The pressure at which SrTiO3 (cubic perovskite) has a minimum direct gap of 2.658 eV (tolerance 0.006 eV) is determined from a series of rSCAN calculations with VASP 6.6.1. Calculations are available only at 0, 5, 10 and 20 GPa.

Run 1: 0 GPa, result 2.583 eV.

Run 1 was placed at a boundary setting and returned a value below the target. All remaining candidates lie on one side of it. The next run, at 10 GPa, returned 2.662 eV. This satisfies the tolerance for the target value 2.658 eV, and the search ends after two runs.